I wanted to find the pressure at which ZnGa2Ni (P-3m1) has a density of 7.093 g/cm³ (tolerance 0.040 g/cm³), so I ran UPET 0.3.1 with PET-MAD-S 1.6 at several settings. Any run I do has to be at one of 0, 2, 4 and 6 GPa, as no other settings are possible.

My first run, at 0 GPa, gave 6.718 g/cm³.

The value so far was too low. Since pressure raises the density, I knew which side to go to, and the next run at 2 GPa gave 6.966 g/cm³.

The last step went the right way but not far enough, so I went on to 4 GPa. It gave 7.163 g/cm³.

I could not find a setting within the tolerance. The target, 7.093 g/cm³, lies between what I got for 2 GPa and for 4 GPa, which are next to each other in the list. 4 GPa is closer, with 7.163 g/cm³, and linear interpolation suggests the target would be reached near 3.3 GPa.